This exercise looks for a lattice parameter c of 11.191 Å, within 0.060 Å, among 11 crystals of space group Fmm2 that contain bromine. Candidates are run one after the other with PBEsol in VASP. The mean atomic mass of every candidate is already known and is listed below.

```
candidate     mean atomic mass (u)
Cs2Cu2Br3Cl3                  73.9
Cs2SnBr3Cl3                   81.2
Ag3SBr                        87.1
Cs2Al2Br3Cl3                  66.6
Cs2Ga2Br3Cl3                  75.1
Na3SbAs2Br2                   62.5
Cs2Pb2Br5Cl                  111.5
Cs2AgAuBr5Cl                 100.6
Rb2SnI3Br3                   101.1
Cs2Tl2Br3Cl3                 102.1
Cs2In2Br3Cl3                  84.2
```

Among crystals of space group Fmm2 that contain bromine, a higher mean atomic mass has mostly gone with a larger lattice parameter c in earlier results. The search uses this to choose candidates.

First we calculate Cs2Pb2Br5Cl: the lattice parameter c is 11.496 Å. The value is too high. Cs2Tl2Br3Cl3, with a lower mean atomic mass of 102.1 u, comes next and gives 11.303 Å. The last two results, joined by a straight line, point to a mean atomic mass near 96.6 u. Running Cs2AgAuBr5Cl, whose mean atomic mass of 100.6 u is the nearest among those left, gives 10.523 Å. This is too low, so the next candidate has a higher mean atomic mass: Rb2SnI3Br3, with 101.1 u. It gives 11.201 Å. This is the crystal the search was looking for.